Among 10 crystals of the CsCl type, is there one whose volume per atom comes to 17.84 Å³, within 0.80 Å³? The volume per atom of each candidate is worked out in turn, using RPBE+D4 in VASP. The table below gives the mean atomic mass, already known, for each of the candidates.

| candidate | mean atomic mass (u) |
|---|---|
| PbS | 119.6 |
| TiCo | 53.4 |
| InPd | 110.6 |
| CsI | 129.9 |
| PbSe | 143.1 |
| WS | 108.0 |
| GaF | 44.4 |
| SnTe | 123.2 |
| AlFe | 41.4 |
| PbTe | 167.4 |

For crystals of the CsCl type, past results indicate that the mean atomic mass and the volume per atom tend to rise together. A higher mean atomic mass therefore points to a larger volume per atom, which informs the next choice. First up is AlFe: its volume per atom comes out at 11.45 Å³. Since the value is below the target, a crystal with a higher mean atomic mass comes next. TiCo, whose mean atomic mass is 53.4 u, yields 13.04 Å³. The last result is too low. Going to a higher mean atomic mass means InPd, with 110.6 u, and its result is 17.47 Å³. That settles it: this is the crystal that meets the target of 17.84 Å³.